### Finding the pressure at which InP (zinc blende) reached the lattice parameter a we wanted

We wanted to find the pressure at which InP (zinc blende) had a lattice parameter a of 5.854 Å, give or take 0.004 Å. For that we ran PBEsol in ABINIT 10.8.3. Only the settings 0, 1, 2 and 3 GPa are admissible for the calculations.

We started at 0 GPa and got 5.880 Å. At this point the value was too high. We knew that pressure usually shortens the lattice parameters, so we moved to 1 GPa, which gave 5.852 Å. That was within the tolerance, so we stopped there.